**A target minimum direct gap among crystals of space group R-3m that contain sulfur**

Which of these 11 crystals of space group R-3m that contain sulfur has a minimum direct gap of 4.35 eV, within 0.10 eV? We find out by calculating one candidate after another with HSE06@PBE in GPAW. The crystal structures were relaxed beforehand with r2SCAN, a different method from the one used here.

Each candidate with its mean atomic mass, which we already have:

| candidate | mean atomic mass (u) |
|---|---|
| NaYS2 | 44 |
| NaBiS2 | 74 |
| KInS2 | 55 |
| NaLuS2 | 66 |
| YTlS2 | 89 |
| NaPt2S3 | 85 |
| KYS2 | 48 |
| CsLaS2 | 84 |
| RbYS2 | 60 |
| RbPt2S3 | 95 |
| TlBiS2 | 119 |

Among crystals of space group R-3m that contain sulfur, a higher mean atomic mass has mostly gone with a smaller minimum direct gap in earlier results, so the search uses that.

We start with RbYS2, which gives 4.10 eV. The value falls short. A lower mean atomic mass should help, so KYS2, at 48 u. It gives 4.18 eV. Too low, so we go to a lower mean atomic mass: NaYS2 (44 u), which gives 4.26 eV. That matches the target of 4.35 eV, so this crystal is the one, found after three runs.